Target: elastic constant C11 of 172.3 GPa, within 10.0 GPa, among 12 crystals that contain molybdenum. Method LDA, program VASP 6.6.1, one candidate per run. Values of volume per atom for the candidates are known from earlier calculations and are given in the following table.

\begin{tabular}{lrr}
\hline
candidate & structure & volume per atom (Å³) \\
\hline
Li2ZrMoO6 & R-3 & 10.46 \\
MoTeSe & P-6m2 & 21.64 \\
MoSe2 & P6\_3/mmc & 19.46 \\
TiNiWMo & F-43m & 13.95 \\
MoAsBr & R3m & 19.27 \\
WMo3N4 & P-6m2 & 9.74 \\
NaMoO3 & cubic perovskite & 11.29 \\
TiMo2 & CdI2 type & 15.00 \\
MoAs & I4\_1md & 15.69 \\
VMo & CsCl type & 13.71 \\
NaMoC3 & cubic perovskite & 13.36 \\
NiMo3 & Pm-3n & 13.84 \\
\hline
\end{tabular}

Earlier results for crystals that contain molybdenum show that those with a larger volume per atom mostly have a lower elastic constant C11. This trend, which holds for crystals that contain molybdenum, was used to guide the choice. The first candidate is WMo3N4. Its elastic constant C11 comes out as 678.3 GPa. To bring the value down, MoTeSe is calculated (volume per atom 21.64 Å³, larger): 168.2 GPa. The crystal sought is therefore this one. No further candidates were examined.